We have been working through 13 crystals that contain copper to find one with a mean nearest-neighbour distance of 2.279 Å, within 0.030 Å, by calculating the mean nearest-neighbour distance of each candidate in turn with PET-OMAD-S+D3(BJ) in UPET 0.3.1. For each candidate we already had the mean atomic mass, as shown in the following table.

\begin{tabular}{lr}
\hline
candidate & mean atomic mass (u) \\
\hline
Li2CuCl3 (P-3m1) & 30.6 \\
CuP2 (P2\_1/c) & 41.8 \\
Cu4Br3Cl (P-43m) & 66.2 \\
AlCuTe2 (I-42d) & 86.4 \\
Cu2WS4 (I-42m) & 62.7 \\
AlCuSi2N4 (I-4) & 25.3 \\
CdCu2SiTe4 (I-42m) & 97.2 \\
InCuTe2 (I-42d) & 108.4 \\
ZnCu2SnSeS3 (P1) & 60.8 \\
In2Cu2SeS3 (C2) & 66.5 \\
GaCuO2 (P6\_3/mmc) & 41.3 \\
CuSbTe2 (Pnma) & 110.1 \\
Cu2BrCl (P-4m2) & 60.6 \\
\hline
\end{tabular}

Within crystals that contain copper, earlier results show the mean atomic mass and the mean nearest-neighbour distance rising together for the most part, with a higher mean atomic mass mostly meaning a larger mean nearest-neighbour distance, and this informed the order of the search. For CuP2, the first candidate, the mean nearest-neighbour distance turned out to be 2.191 Å. As that fell short of the target, ZnCu2SnSeS3 followed, a crystal with a higher mean atomic mass (60.8 u), and it gave 2.286 Å. With this result the sought crystal had been found, and no further candidates were examined.